**The density of Ni3PdSi4 (Pm) as a function of the share of Ni replaced by Ir**

To find the share of Ni replaced by Ir for which the density of Ni3PdSi4 (Pm) equals 11.8 g/cm³ within 0.3 g/cm³, we run a series of PBEsol calculations in the unnamed code. The choice is restricted to the settings 0, 16.7, 50, 83.3 and 100 %, since runs are possible at these values only.

The search begins at 16.7 %, with a result of 7.5 g/cm³. This is too low, and a single run does not show which way to go, so a second run follows at 0 %. It gives 6.5 g/cm³. A straight line through the last two runs reaches the target at about 89 %. The nearest available setting is 83.3 %, which gives 10.8 g/cm³. Going the right way, but not yet far enough, we take the next run at 100 % and obtain 11.6 g/cm³. At 100 % the result of 11.6 g/cm³ is close enough to 11.8 g/cm³, so we stop here after four runs.